This search covers 10 crystals that contain carbon. The goal is a density of 3.7 g/cm³, within 0.2 g/cm³. Each candidate is calculated in turn with PBE in VASP. Below is the mean atomic mass of each candidate, known before the search.

```
candidate  structure  mean atomic mass (u)
Si2SnCO8          C2                    26
Si4Ge4SnC         Cm                    53
LiCNO             Cm                    12
Nb2CN           Imma                    53
GeSnPbC        P-4m2                   103
Ag2CO3        P2_1/m                    46
NbRuC          P-62m                    69
WSiC2             Pm                    59
TiMoC2          P3m1                    42
Mn6ZnHgCN       P4mm                    62
```

Candidates are chosen with one trend in mind. In earlier results for crystals that contain carbon, those with a higher mean atomic mass mostly show a higher density. Candidate one is WSiC2. Its calculated density is 8.3 g/cm³. This is too high. So a crystal with a lower mean atomic mass is next: LiCNO, with 12 u. It gives 1.8 g/cm³. The last two results, joined by a straight line, suggest a mean atomic mass of about 26 u. Si2SnCO8 is nearest among those left, at 26 u. It gives 3.4 g/cm³. The value falls short of the target. The search moves to a higher mean atomic mass. TiMoC2 has 42 u and gives 6.5 g/cm³. Result: none found. The mean atomic mass sought lies between 26 u and 42 u, judging by the search rule and the data gathered. Every candidate inside that window has already been tried. The best result belongs to Si2SnCO8, at 3.4 g/cm³.